Among 13 crystals that contain iron, we want the one that reaches a maximum instantaneous d-shell moment of 4.779 μB, within 0.100 μB. We compute the maximum instantaneous d-shell moment with PBEsol+DMFT in w2dynamics, one crystal after another. The structures we start from come out of an earlier relaxation with r2SCAN, not with the method used here. The calculations assume a paramagnet at 600 K.

Earlier calculations tell us the maximum lasting d-shell moment of all the candidates. Let us write them down.

```
candidate     structure  max. lasting moment of a d shell (μB)
FeSn             P6/mmm                                    1.6
Ca2TaFeO6        P4/mmm                                    4.6
AlIn2Fe3Co6        Immm                                    2.6
BiFeO3              R3c                                    4.7
FeNi3            I4/mmm                                    2.5
FeCoNi4Pt3           Cm                                    2.7
Fe2Sn3Pb           Fmm2                                    1.7
Ba2NbFeO6         Fm-3m                                    4.7
CaFeAsF          P4/nmm                                    0.6
FePt3        Cu3Au type                                    2.9
Sc2Ga4FeGe2      I4/mmm                                    0.2
AlFeCo2         Heusler                                    2.5
FeSnPb             Ima2                                    2.1
```

Earlier results for crystals that contain iron show that those with a larger maximum lasting d-shell moment mostly have a larger maximum instantaneous d-shell moment. We use that to pick which candidate to try.

1. We begin with Sc2Ga4FeGe2 and get 1.680 μB.
2. That lands too low. We choose BiFeO3, which has a larger maximum lasting d-shell moment of 4.7 μB, and get 4.713 μB.

So this is the crystal we are looking for, and we stop after two runs.